At what pressure does the maximum zone-centre phonon frequency without LO shift of GaSe (P6_3/mmc) reach 303.89 cm⁻¹, to within 0.40 cm⁻¹? We answer this with calculations using PBE+D3(BJ) in VASP. The choice is restricted to 0, 0.5, 1 and 1.5 GPa, since these are the only settings at which a run can be made.

Starting at 1.5 GPa, we find 311.86 cm⁻¹. An extreme setting was used first, and it produced a value above what we want. The search can only go one way from there. The next run, with 1 GPa, gives 309.20 cm⁻¹.

A straight line through the last two runs reaches the target at about 0.00 GPa. The nearest setting available is 0 GPa, which gives 303.64 cm⁻¹. The search is finished, since this value is close enough to 303.89 cm⁻¹. It took three runs.